**NbRh3 (Cu3Au type): finding the right biaxial strain in the (110) plane for a target density**

So for NbRh3 (Cu3Au type), we're looking for the biaxial strain in the (110) plane where the density comes out at 11.820 g/cm³, within 0.050 g/cm³. The runs are PBEsol, done in CP2K 2026.2. We can't pick any setting we like. We can run at -3, -1.5, 0, +1.5 and +3 %, and only there.

The first run is at -3 %, and it gives 12.081 g/cm³.

So far the value is too high. We know that stretching a crystal usually lowers its density. So the next setting is -1.5 %. It gives 11.851 g/cm³.

This one is within the tolerance. So we are finished. It took two runs.